At which strain along [100] under uniaxial stress does the volume per atom of FeAgO2 (Cmcm) attain 12.740 Å³, within a tolerance of 0.010 Å³? This question is addressed by PBE calculations in the unnamed code. The set of settings at which runs were possible comprises 0, +1, +2 and +3 % and no others.

The search starts at 0 % and returns 12.668 Å³. The value obtained so far is too low. Since stretching a crystal usually gives it more volume, the next run used +2 %, which gave 12.800 Å³.

The straight line through the preceding two runs meets the target at roughly +1.1 %. At the nearest available setting, +1 %, the result is 12.734 Å³. With this result inside the tolerance, the search is complete after three runs in total.